The question is what share of Mg replaced by Be brings the maximum zone-centre vibration frequency of MgSe (zinc blende) to 311 cm⁻¹, give or take 10 cm⁻¹. It is settled by PBEsol calculations in VASP. Runs are possible only at 0, 25, 50, 75 and 100 %.

The search begins at 100 %, which gives 610 cm⁻¹. Since the first run sat at the edge of the available settings and its value was too high, the remaining settings all lie on one side. Of these, 75 % is tried next and gives 540 cm⁻¹. Closer, but not there yet. Going on to 50 % gives 509 cm⁻¹. That moved towards the target without reaching it, so the next run goes further, to 25 %. It gives 442 cm⁻¹. Still short of the target, so the search continues in the same direction to 0 %, giving 315 cm⁻¹. The result is within the tolerance. The search is complete after five runs.